The volume per atom of ScAl3 (Cu3Au type) should come to 16.903 Å³, within 0.040 Å³. I search over the biaxial strain in the (001) plane, with PET-OMat-S in UPET. Runs are possible at -1.5, -0.75, 0, +0.75 and +1.5 % only.

I start at 0 %. It gives 17.294 Å³. Current result: too high. Because stretching a crystal usually gives it more volume, the next setting is −1.5 %. It gives 16.908 Å³. That is within the tolerance, so I stop here.